Calculations with PBEsol in Quantum ESPRESSO are used to find the biaxial strain in the (10-10) plane for which Zn2BeS3 (P3m1) attains a band gap of 2.48 eV, to within 0.02 eV. The settings considered here are restricted to 0, +1, +2 and +3 %.

The first run, at 0 %, yields 2.74 eV. Since the result at the outermost setting already exceeded the target, only settings on one side were left. The calculation was then repeated with +2 %, which gave 2.47 eV. With this value, the target of 2.48 eV is met within the tolerance, so the search was ended after two runs. An exact value of 2.48 eV would correspond, by interpolation between the runs, to roughly +1.93 %.